## Choice of the pressure for a wanted density in Al2O3 (R-3c)

The pressure is sought at which the density of Al2O3 (R-3c) reaches 3.968 g/cm³, within 0.005 g/cm³. This is answered by calculations with PBE+D3(BJ) in Quantum ESPRESSO 7.5. The runs are limited to 0, 1.5, 3 and 6 GPa.

The starting point is 0 GPa. There, 3.920 g/cm³ is found.

1.5 GPa is chosen next. The reason is that the current value is too low and pressure raises the density. The run at 1.5 GPa gives 3.944 g/cm³.

A straight line through the last two runs reaches the target at about 3.0 GPa. The nearest available setting is 3 GPa. It gives 3.968 g/cm³.

With this, the tolerance is met after three runs. No further runs are made.